## Identifying a crystal with a set minimum direct gap among crystals of space group P3_121 that contain oxygen

One at a time, 14 crystals of space group P3_121 that contain oxygen are calculated with HSE06@PBE in GPAW until one gives a minimum direct gap of 4.29 eV within 0.20 eV. The structures used here come from relaxations with PBEsol.

Below, the candidates are listed with their known mean atomic mass.

```
candidate  mean atomic mass (u)
Ga2O3                      37.5
AlAsO4                     27.7
BaZnO2                     58.7
AlBiO4                     50.0
B2O3                       13.9
Al2O3                      20.4
HfO2                       70.2
AlPO4                      20.3
CaLi2SiO4                  18.3
GaAsO4                     34.8
InAsO4                     42.3
BPO4                       17.6
AlNO4                      17.5
In2O3                      55.5
```

Within crystals of space group P3_121 that contain oxygen, previous results link a higher mean atomic mass mostly to a smaller minimum direct gap. The next candidate is chosen with this in mind.

The first candidate, AlAsO4, gives a minimum direct gap of 6.07 eV.

Since the value is too high, InAsO4 is tried next, having a higher mean atomic mass of 42.3 u. It yields 4.30 eV.

This crystal is the one sought, and the search ends after two runs.